At which biaxial strain in the (0001) plane does the mean nearest-neighbour distance of BiSb3Te6 (R3m) reach 3.035 Å, within 0.001 Å? Calculations with LDA in SIESTA are used to answer this question. Calculations are available only at the following settings: -1, -0.5, 0, +0.5 and +1 %.

An initial run is made at 0 %, and it gives 3.044 Å. It is well established that stretching a crystal usually moves its atoms apart. As the current result was too high, the setting -0.5 % was the sensible next choice, and it returned 3.040 Å. A straight line through the last two runs reaches the target at about -1.12 %. The nearest available setting is -1 %, which gives 3.035 Å. With this result inside the tolerance, the search is complete after three runs.